The goal is a lattice parameter a of 5.338 Å for BiSbO4 (I4_1/a), within 0.004 Å. We look for the pressure that gives it. The runs use PET-OMat-S in UPET. The catch is that runs exist for 0, 2.5, 5 and 7.5 GPa and for nothing in between.

First try: 0 GPa. That gives 5.388 Å. The value came out too high. What we know is that pressure usually shortens the lattice parameters. So 5 GPa is the sensible next step. It gives 5.336 Å. That result falls inside the tolerance. The search ends here, with two runs in total.